# Exercise: screening crystals of space group P3m1 for a target density

Our target is a density of 5.3 g/cm³, with a tolerance of 0.2 g/cm³. The candidates are 9 crystals of space group P3m1. We compute their densities one by one with r2SCAN in VASP. We already have the mean atomic mass for each crystal. It is shown in the table.

```
candidate	mean atomic mass (u)
CaCdH2Cl2O2	32.18
AgGaS2	60.43
Sc3BN4	25.21
Cu3Au3Sn5Sb	124.74
AlSb2AsP2	67.90
Zn4SiGeO8	35.02
ZnHg2Te3	141.56
Ti2AlW2C3	65.80
Hg3SeS2	124.14
```

Among crystals of space group P3m1, a higher mean atomic mass mostly goes with a higher density. This is known from earlier results. It helps us choose the next candidate. The first candidate is CaCdH2Cl2O2. Its density comes out as 3.5 g/cm³. The last result lies below the target. We pick Ti2AlW2C3, since its mean atomic mass of 65.80 u is higher. Its result is 9.2 g/cm³. The linear estimate gives a mean atomic mass of 42.80 u. The best match left is Zn4SiGeO8, at 35.02 u. The calculation gives 5.3 g/cm³. The result agrees with the target 5.3 g/cm³ within the tolerance. The search ends with this crystal after three runs.